The target was a density of 5.71 g/cm³, within 0.30 g/cm³, among 16 crystals that contain oxygen. Calculations used PBE in CP2K, one candidate at a time. For all candidates, the mean atomic mass was known beforehand:

```
candidate   structure  mean atomic mass (u)
BaSr2Sn3O9      P-3m1                 54.18
CrP2O6          P-31m                 23.33
Lu4Sb2O        I4/mmm                137.06
Hf3TiO8         P-4m2                 59.28
Ag2O            Pn-3m                 77.25
ZrHfPb2O6        Pmm2                 78.01
PbBiClO2         Cmcm                 96.73
HfTiO4         Pmn2_1                 48.39
TiSi3O8           R3m                 21.68
ZrO2             C2/m                 41.07
K2TaNbO6        Fm-3m                 44.80
LaYTaNbO8          C2                 52.47
LaMgScO4         I4mm                 38.88
VBO4              I-4                 20.96
Mn5O8            C2/m                 30.98
Sr2GaSbO6       Fm-3m                 46.27
```

Earlier results for crystals that contain oxygen showed that those with a higher mean atomic mass mostly had a higher density. This trend guided the choice of candidates.

First, ZrHfPb2O6 was calculated. Its density came out as 8.85 g/cm³.

Too high. A lower mean atomic mass was sought, and LaMgScO4, at 38.88 u, gave 5.07 g/cm³.

A linear estimate from the last two results placed the target near a mean atomic mass of 45.51 u. The closest candidate left was K2TaNbO6, at 44.80 u, which gave 5.71 g/cm³.

It matched 5.71 g/cm³ within the tolerance, which identified it as the crystal looked for. The search took three runs.